**A search over strain along [11-20] under uniaxial stress for the wanted minimum direct gap of GaN (wurtzite)**

Here is the question. At which strain along [11-20] under uniaxial stress does the minimum direct gap of GaN (wurtzite) reach 2.34 eV, within 0.01 eV? We answer it with r2SCAN calculations in the unnamed code. All structures had already been relaxed with PBEsol. The values here were calculated on those structures. There are runs at 0, +0.5, +1 and +1.5 %. Those are the only settings we can use.

The first run is at +0.5 %. It gives 2.32 eV. This falls short. One run cannot show the direction, so we check 0 %. It gives 2.35 eV. That result falls inside the tolerance. The search ends here, with two runs in total. Between the runs, interpolation gives about +0.167 % for a value of exactly 2.34 eV.